The target is a density of 8.6 g/cm³, with a tolerance of 0.4 g/cm³. We compute candidates from 13 crystals of three elements one after the other, using PBE in VASP 6.6.1.

The candidates and their known mean atomic mass are:

| candidate | structure | mean atomic mass (u) |
|---|---|---|
| CoPdSe2 | R-3m | 80.8 |
| Na3IO | Pm-3m | 42.4 |
| NbAlO4 | Pmma | 30.6 |
| HfTiN2 | P3m1 | 63.6 |
| LiCuS | P6_3/mmc | 34.2 |
| HfZn5Ni | P4/mmm | 80.6 |
| GePb3C2 | P3m1 | 119.7 |
| Ta5VN3 | Cm | 110.9 |
| TaSi4C5 | Imm2 | 35.3 |
| Ti3N2O3 | Cmc2_1 | 27.5 |
| FeNi6Pt | R-3m | 75.4 |
| AlGa2Sb3 | Cc | 88.6 |
| TaRuW | P3m1 | 155.3 |

The choice follows a trend seen in earlier results for crystals of three elements. Those with a higher mean atomic mass mostly also have a higher density.

We start with Na3IO. The calculation gives 3.3 g/cm³. Too low. Next comes AlGa2Sb3, with a higher mean atomic mass of 88.6 u. We obtain 4.9 g/cm³. Since the result is too low, we go to a higher mean atomic mass: GePb3C2, at 119.7 u, gives 8.4 g/cm³. This crystal matches the target of 8.6 g/cm³, and the search stops after three runs.